A volume per atom of 11.35 Å³, within 0.04 Å³, is targeted for NaNbO3 (Pna2_1) by varying the biaxial strain in the (001) plane. All runs were made in VASP with LDA. Only a fixed set of settings can be used for the runs, namely -1.5, 0, +1.5 and +3 %.

The first run, at +3 %, gives 11.86 Å³. The value so far is too high. Since stretching a crystal usually gives it more volume, the next run uses 0 %, which gives 11.34 Å³. The result is close enough to the target of 11.35 Å³, and two runs were needed in total.